Here the goal is a band gap of 1.8 eV, to within 0.1 eV, and the candidates are 14 crystals that contain phosphorus. Using PBE+U in VASP, we calculate them one at a time. For the geometry, an earlier relaxation with PBE was used.

What we already know is the mean atomic mass of each crystal:

| candidate | structure | mean atomic mass (u) |
|---|---|---|
| Li2Zn2AsP | R3m | 41.76 |
| Cu3AsP2Cl2 | Fmm2 | 49.80 |
| ZnSiP2 | P-4m2 | 38.85 |
| BaMnBiP | I4/mmm | 108.06 |
| Mn2PCl | R-3m | 44.08 |
| TiP2O7 | P2_1 | 22.18 |
| GdPd2P2 | I4/mmm | 86.41 |
| MnP4 | P-1 | 35.77 |
| TiVP4O14 | P1 | 22.33 |
| ZnGeP2 | Pna2_1 | 49.99 |
| ZnSiP2 | Ama2 | 38.85 |
| ZnSiP2 | Pmn2_1 | 38.85 |
| ZnSiP2 | I-42d | 38.85 |
| VP2O7 | P2_1 | 22.49 |

Previous results give us a rule of thumb for crystals that contain phosphorus. When their mean atomic mass is higher, their band gap is mostly smaller, and this guides the choice.

We start with TiP2O7, which comes out at 3.1 eV. The result is above the target, so we turn to a crystal with a higher mean atomic mass, namely ZnGeP2 (49.99 u), which gives 1.0 eV. The result is below the target, so we turn to a crystal with a lower mean atomic mass, namely MnP4 (35.77 u), which gives 1.0 eV. The value lies below the target. A crystal with a lower mean atomic mass should help, so TiVP4O14 (22.33 u) is next, giving 1.8 eV. So this is the crystal we set out to find, and it took four runs to get there.